Tuning the lattice parameter b of Zr2TiPtSi4 (Pm) by share of Si replaced by Zn

To pin down the share of Si replaced by Zn at which Zr2TiPtSi4 (Pm) had a lattice parameter b of 3.7234 Å, within 0.0030 Å, a series of PET-OMat-S runs was made in UPET. Only a fixed set of settings was available for the simulations: 0, 6.25, 12.5 and 25 %.

A first calculation at 0 % yielded 3.7146 Å. The first run had used the setting at one end of the range, and its value came out too low. That left only settings on one side, so the next run used 6.25 %, which gave 3.7239 Å. The value was within the tolerance of the target, which ended the search after two runs. Interpolating between the runs, exactly 3.7234 Å would have been reached at about 5.91 %.